Here is the search for a band gap of 2.535 eV, within 0.020 eV, among 8 crystals that contain iodine. Each candidate was calculated in turn with revPBE in ABINIT 10.8.3. For the geometries, I used structures relaxed with PBE. For guidance I had the mean atomic mass of all candidates already, as in this table.

```
candidate,structure,mean atomic mass (u)
NaIO4,I4_1/a,35.65
Cs2GeSnI6,P4/m,121.86
Cs2SnPbI6,Pmn2_1,135.31
CsPbI3,Pnma,144.16
LiIO4,I4_1/a,32.97
Cs4SnPb3I12,Pm,139.74
CsSnI3,Pnma,126.46
Cs4Sn3PbI12,Pm,130.89
```

The guide here was a trend from earlier results for crystals that contain iodine, in which a higher mean atomic mass mostly comes with a larger band gap. First up was NaIO4, with a result of 2.057 eV. To bring the value up, I chose CsSnI3, with a higher mean atomic mass of 126.46 u, and it gave 2.167 eV. The value was below the target. Going to a higher mean atomic mass meant CsPbI3, at 144.16 u, which gave 2.636 eV. The last two results, joined by a straight line, point to a mean atomic mass of about 140.35 u. Among those left, Cs4SnPb3I12 is closest with 139.74 u. Its result was 2.303 eV. Unfortunately, the search ended without finding it. What the results and the search rule point to is a mean atomic mass between 139.74 u and 144.16 u, and there is no untested candidate left in that range. The closest value was that of CsPbI3, at 2.636 eV.